The target was a Fermi velocity of 3.094 ×10⁵ m/s for AlCo (CsCl type), with a tolerance of 0.020 ×10⁵ m/s, and the setting to find was the pressure. All runs used revPBE in SIESTA 5.4.2. Only the settings 0, 5, 10, 15 and 20 GPa were available for runs, so I could not check anything in between.

Starting at 10 GPa, I got 3.213 ×10⁵ m/s. This was too high. With only one result I could not tell which way to move, so the second run was at 20 GPa, giving 3.405 ×10⁵ m/s.

Drawing a straight line through the last two results put the target at roughly 3.8 GPa, so I ran the closest available setting, 5 GPa. It gave 3.105 ×10⁵ m/s. That matched the target of 3.094 ×10⁵ m/s within the tolerance, so I stopped.